A search over the share of Te replaced by S for a given mean nearest-neighbour distance of Bi2Te3 (single layer)

Task: find the share of Te replaced by S that gave Bi2Te3 (single layer) a mean nearest-neighbour distance of 2.8849 Å, to within 0.0200 Å. The calculations were done with PBE in GPAW 26.7.0. Calculations were limited to the settings 0, 16.7, 50, 83.3 and 100 %.

A first run was made at 0 %. It gave 3.1160 Å. With the first run at the end of the available range and its result too high, every remaining candidate lay on one side. We took 50 % next and obtained 2.8728 Å. The value was within the tolerance of the target, which ended the search. Interpolating between the runs, exactly 2.8849 Å would have been reached at about 47.5 %.